There are 12 crystals that contain vanadium to choose from. We want a formation energy of -0.5155 eV/atom, with a tolerance of 0.0300 eV/atom. GPAW 26.7.0 computes one candidate at a time with r2SCAN. The table gives the mean nearest-neighbour distance for each candidate. These values come from earlier calculations.

```
candidate,structure,mean nearest-neighbour distance (Å)
HfTa2NbV2C4,Pc,2.140
TaVC2,P-6m2,2.136
V3Sn,P6_3/mmc,2.606
TiV2,cubic Laves,2.657
V2Co3PtSi2,Pm,2.343
VAlMoGe3,Cm,2.644
Ti3V2Si3,P6_3/mcm,2.530
VPtSi,half-Heusler,2.513
V2MoO8,Cmm2,1.717
YVNi2Sn2,R3m,2.485
Ta2VMoC2,P3m1,2.125
V3WSi2Ge2,Pm,2.526
```

The choice rests on earlier results for crystals that contain vanadium. There, a larger mean nearest-neighbour distance mostly comes with a higher formation energy.

The first calculation is for V3Sn. It yields -0.0790 eV/atom. This is too high. So a crystal with a smaller mean nearest-neighbour distance comes next. That is V2Co3PtSi2, with a mean nearest-neighbour distance of 2.343 Å. It gives -0.2233 eV/atom. A linear estimate asks for a mean nearest-neighbour distance of about 1.810 Å. Of the remaining crystals, V2MoO8 is nearest, with 1.717 Å. This gives -2.2683 eV/atom. Too low. The next candidate needs a larger mean nearest-neighbour distance. We take TaVC2, at 2.136 Å. The result is -0.4752 eV/atom. The linear estimate from the last two results is a mean nearest-neighbour distance of about 2.127 Å. The closest remaining candidate is Ta2VMoC2, with 2.125 Å. Its result is -0.5327 eV/atom. Ta2VMoC2 meets the target with -0.5327 eV/atom. The search took five runs.